My question here is which of 11 crystals that contain sulfur reaches an effective hole mass of 0.46 mₑ, with a tolerance of 0.02 mₑ. I answered it by calculating candidates one after another with rev-vdW-DF2 in CP2K 2026.2. The atomic positions and cell shapes are those obtained by an earlier relaxation with PBEsol. I begin with the minimum direct gap of the candidates, known from earlier calculations and given in the table below.

| candidate | structure | minimum direct gap (eV) |
|---|---|---|
| Mg2Cd3SeS4 | Imm2 | 0.843 |
| Li2CdSnS4 | Pmn2_1 | 2.007 |
| Mg3TeSeS | P3m1 | 1.162 |
| ZrS2 | Pca2_1 | 1.118 |
| HfSnS4 | Imma | 0.327 |
| Cd3Pb2SeS4 | Imm2 | 1.058 |
| Cu8SeSO2 | F-43m | 1.155 |
| Mg2Sn2SeS3 | Pm | 0.658 |
| Zn3CdHgS5 | R3m | 0.717 |
| LuAlGa2S6 | R3 | 1.303 |
| CdZnS2 | P6_3mc | 1.265 |

In earlier results for crystals that contain sulfur, the minimum direct gap and the effective hole mass have mostly risen together, a larger minimum direct gap going with a larger effective hole mass. I follow this trend in picking the next candidate.

A first calculation, for HfSnS4, gives 0.32 mₑ.

Too low. The next choice is therefore Mg2Sn2SeS3, with a larger minimum direct gap of 0.658 eV. Its result is 0.33 mₑ.

This is too low, so I turned to a crystal with a larger minimum direct gap: Mg2Cd3SeS4, whose minimum direct gap is 0.843 eV. It gives 0.46 mₑ.

I stop here, since this crystal meets the target of 0.46 mₑ.